The candidates are 12 films that contain fluorine. The goal is an ionisation energy of 2.01 eV, within 0.20 eV. We calculate the ionisation energy of one candidate after another, with PBEsol in VASP 6.6.1.

Earlier calculations give the band gap of each candidate. The table lists them.

```
candidate        crystal structure    film  band gap (eV)
SrF2(311)                 fluorite  10.4 Å            5.5
NaF(110)                 rock salt   6.6 Å            4.9
BaSrI2F2(11-20)               R-3m   4.3 Å            3.6
K2MnF4(001)                 I4/mmm   6.6 Å            0.9
Rb2NiF6(110)                 Fm-3m   5.9 Å            1.8
SnPbOF2(100)                  Pmmn  11.9 Å            2.4
ZrNF(001)                   P2_1/c   7.9 Å            1.5
CsKSiF6(110)                 F-43m   9.1 Å            6.6
BaCaF4(11-20)                 R-3m   6.2 Å            5.4
RbF(001)                 rock salt   8.4 Å            5.0
SrZnAsF(100)                P4/nmm   8.1 Å            1.1
RbAsF6(11-20)                  R-3   7.6 Å            5.4
```

Earlier results for films that contain fluorine help here. In these, the ionisation energy is mostly higher when the band gap is larger.

1. We begin with RbF(001) and get 5.77 eV.
2. The result is above the target. We pick a crystal with a smaller band gap. This is ZrNF(001), at 1.5 eV. It gives 2.99 eV.
3. Above the target. The next candidate, K2MnF4(001), has a smaller band gap of 0.9 eV. It gives 2.02 eV.

This is the crystal we were looking for.